To find the strain along [100] under uniaxial stress at which the transverse strain of Ti3NbSi8 (Pmm2) comes to 0.58 % (within 0.06 %), I did a series of PBEsol calculations with VASP. Keep in mind that the calculations can only be done at -2, -1, +1 and +2 %.

The run at −1 % came first, with 0.29 %.

With the current value too low, and given that a crystal that is stretched in one direction usually shrinks across it, the sensible next step was −2 %. It produced 0.58 %. Since that falls inside the tolerance, no further runs were needed. In total it took two runs.